Among 12 crystals of space group Imm2 that contain sulfur, one with a band gap of 2.659 eV (tolerance 0.100 eV) is sought. Each candidate is calculated in turn with HSE06 in VASP. Before these calculations, the structures were relaxed using r2SCAN. Already available for all candidates is the mean atomic mass:

| candidate | mean atomic mass (u) |
|---|---|
| MgCd2SeS2 | 65.37 |
| Zn3SeS2 | 56.54 |
| Cd2HgSeS2 | 94.75 |
| Ti2Cr2CuAgS8 | 44.83 |
| GeBi2Te2S2 | 115.70 |
| In2GeTe2S2 | 88.80 |
| Cu2SnS3 | 57.00 |
| GeAs2Te2S2 | 77.40 |
| In2SeS2 | 74.55 |
| Ga2Se2S | 65.89 |
| Hg3SeS2 | 124.14 |
| Cd3SeS2 | 80.05 |

Earlier results for crystals of space group Imm2 that contain sulfur show that those with a higher mean atomic mass mostly have a smaller band gap. This guides the choice. The first run, for Zn3SeS2, gives 2.964 eV. The result is too high. MgCd2SeS2, with the higher mean atomic mass of 65.37 u, follows and gives 2.591 eV. This is the crystal sought. The search took two runs.